Finding the pressure that gives Al (fcc) a chosen melting point

At what pressure does the melting point of Al (fcc) reach 2049.4 K, within 50.0 K? We answer this with calculations using r2SCAN in VASP. Melting was simulated with a machine-learned potential, and the result corrected to r2SCAN. Only the following settings are available for runs: 0, 4, 8, 12 and 16 GPa.

At 8 GPa, the starting point, the result is 1569.8 K. The value is below the target. With only one run we do not yet know the direction, so we try 4 GPa and obtain 1385.6 K. From a straight line through the last two points we estimate 18.4 GPa. The closest setting available is 16 GPa, giving 2021.1 K. That is within the tolerance, and the search is complete.